We ask at which strain along [11-20] under uniaxial stress the volume per atom of LaCuO2 (R-3m) reaches 18.65 Å³, within 0.01 Å³, and answer with MACE-MPA-0 calculations in MACE 0.3.16. Runs are available at 0, +1, +2 and +3 % and at no other setting.

We start at 0 % and obtain 18.42 Å³. It is known that stretching a crystal usually gives it more volume. As the present result is too low, the search continues with +1 % and finds 18.50 Å³. Drawing a straight line through the last two results places the target near +2.9 %. We take +3 %, the nearest setting we can use, and obtain 18.65 Å³. That meets the target of 18.65 Å³ within the tolerance, and the search stops after three runs.

We collect all runs in the following table, in the order in which they are made.

\begin{tabular}{lr}
\hline
strain (\%) & volume per atom (Å³) \\
\hline
0 & 18.42 \\
1 & 18.50 \\
3 & 18.65 \\
\hline
\end{tabular}